At which biaxial strain in the (001) plane does the mean nearest-neighbour distance of LaMg7 (P4/mmm) come to 3.192 Å, within 0.001 Å? This is answered with calculations using SevenNet-l3i5 in SevenNet. At settings other than -2, -1, 0, +1 and +2 %, no runs could be done.

The first run, at +1 %, gives 3.181 Å. Because the value is too low and one run gives no direction, a second calculation is done at +2 %. The result is 3.177 Å. From a straight line through the last two runs, the target should be reached near -1.8 %. The run at -2 %, the nearest available setting, gives 3.197 Å. A straight line through the last two runs reaches the target at about -1.0 %. The nearest available setting is -1 %, which gives 3.191 Å. This is within the tolerance, so the search ended after four runs.

The following table gives every run from this section in the order of calculation.

| strain (%) | mean nearest-neighbour distance (Å) |
|---|---|
| 1 | 3.181 |
| 2 | 3.177 |
| -2 | 3.197 |
| -1 | 3.191 |